Finding the pressure that gives ZrGeO4 (I-4m2) a desired band gap

Calculations with PBE in Quantum ESPRESSO are used to determine the pressure at which ZrGeO4 (I-4m2) reaches a band gap of 2.93 eV, allowing a deviation of 0.02 eV. Calculations are available only at 0, 2, 4, 6 and 8 GPa, so the answer can be given only in terms of these settings.

At 0 GPa, the initial run produces 2.84 eV. With the first run at one end of the range producing a value that was too low, only settings lying on one side were left to examine. Of these, 2 GPa came next, and the result was 2.92 eV. The result is thus within the tolerance, which concludes the search after two runs.